### Which of the crystals that contain aluminium has the wanted band gap

The task is to find, among 15 crystals that contain aluminium, a crystal with a band gap of 1.23 eV, to within 0.06 eV. Each candidate is calculated separately with PBEsol+SOC in GPAW. These calculations start from structures relaxed with PBEsol. The mean atomic mass of every candidate is already known and is listed below.

| candidate | mean atomic mass (u) |
|---|---|
| AlInP2 (P-4m2) | 51 |
| Al2GaP3 (Imm2) | 36 |
| AlPt3 (Cu3Au type) | 153 |
| Al3InAs3P (Pm) | 56 |
| AlBP2 (P-4m2) | 25 |
| Al5GaAs6 (Pmm2) | 55 |
| GaAlP2 (P3m1) | 40 |
| AlBSbAs (Pmm2) | 59 |
| Al2InSb3 (P3m1) | 89 |
| Al3Au (Cu3Au type) | 69 |
| Al4As3P (P-43m) | 45 |
| Al2BP3 (Imm2) | 26 |
| Al3InSb4 (Pm-3m) | 85 |
| AlGa2P3 (Cm) | 43 |
| Al3As2P (Imm2) | 44 |

Among crystals that contain aluminium, a higher mean atomic mass has mostly gone with a smaller band gap in earlier results. The search uses this to choose candidates.

First we calculate GaAlP2: the band gap is 1.39 eV. The value is too high. AlInP2, with a higher mean atomic mass of 51 u, comes next and gives 1.44 eV. With AlInP2 the result got worse, contrary to the rule of thumb. This shows that the mean atomic mass is only a rough guide. We continue. We need a lower value and therefore a higher mean atomic mass. The next candidate, AlBSbAs (59 u), yields 0.00 eV. Drawing a straight line through the last two results gives a mean atomic mass of about 52 u for the target. Next, then, is Al5GaAs6 (55 u), with 1.22 eV. The search ends with this crystal, which meets the target after four runs.